It is asked at which biaxial strain in the (001) plane the volume per atom of Hf2GeSnO8 (Immm) reaches 11.341 Å³, within 0.020 Å³. The question is answered by calculations with r2SCAN+rVV10 in VASP. The settings open to calculation are restricted to -2.4, -1.6, -0.8 and 0 %.

The search is begun at 0 %, where 11.513 Å³ is obtained. The value obtained so far is too high. Since stretching a crystal usually gives it more volume, the next run is made at -0.8 %, which gives 11.355 Å³. This value lies within the tolerance of the target, so the search is concluded after two runs.